How the biaxial strain in its plane controls the mean nearest-neighbour distance of CoNiBr4 (single layer)

The question here is at which biaxial strain in its plane the mean nearest-neighbour distance of CoNiBr4 (single layer) reaches 2.5744 Å, within 0.0008 Å, and we answer it with PBE calculations in VASP. What we have to work with is a fixed set of settings, namely 0, +0.75, +1.5 and +2.25 %.

The first run is at 0 %, and it comes out at 2.5582 Å. The value so far is too low, and since stretching a crystal usually moves its atoms apart, the next setting to try is +1.5 %, which gives 2.5673 Å.

The linear estimate from the last two runs is about +2.67 %. We take +2.25 %, as close as we can get, which gives 2.5746 Å. That result is within the tolerance, and the search ends.